PBEsol calculations in VASP locate the pressure that gives NbO2 (I4_1/a) a lattice parameter c of 5.976 Å, within 0.001 Å. The setup permits calculations at 0, 1.5, 3 and 6 GPa and at no other settings.

We start at 0 GPa and obtain 5.992 Å. The current result is too high, and pressure usually shortens the lattice parameters. The search therefore tries 1.5 GPa next and obtains 5.984 Å. The straight line through the two latest runs hits the target at about 3.0 GPa. We take 3 GPa, the nearest setting, and obtain 5.976 Å. That meets the target of 5.976 Å within the tolerance, and the search stops.